We want to find, among 12 crystals that contain indium, one whose band gap is 1.918 eV to within 0.100 eV. Each candidate is calculated in turn with PBE in CP2K. Structure relaxation was done separately with PBEsol before the calculations shown here. Below, each candidate is shown with its mean atomic mass, known beforehand.

| candidate | mean atomic mass (u) |
|---|---|
| Al2InB5N8 (I-4m2) | 21 |
| Sc5InN6 (P-3m1) | 35 |
| In3As2N (I-4m2) | 85 |
| Al3In2N5 (R-3m) | 38 |
| La2ScInO6 (Fm-3m) | 53 |
| Sc5InN6 (Cmmm) | 35 |
| ScIn3Si4O14 (C2) | 33 |
| Ga2In4Sb5N (P3m1) | 102 |
| NbInC2 (P6_3mc) | 58 |
| InAgO (P-42m) | 80 |
| AlInCu2O4 (R-3m) | 42 |
| Sc2AlInN4 (R-3m) | 36 |

The choice is guided by a pattern seen in earlier results for crystals that contain indium: a higher mean atomic mass mostly comes with a smaller band gap.

Starting with Ga2In4Sb5N, the band gap is 0.000 eV.

Below target. The next choice is NbInC2, with a lower mean atomic mass of 58 u. Its result is 0.415 eV.

Below target. A candidate with a lower mean atomic mass is taken: Al2InB5N8, mean atomic mass = 21 u, giving 3.131 eV.

From a straight line through the previous two points, the target should correspond to a mean atomic mass near 38 u. Al3In2N5, with 38 u, is the closest candidate left and comes out at 1.874 eV.

Since the result agrees with the target value, 1.918 eV, within the tolerance, this is the crystal we wanted.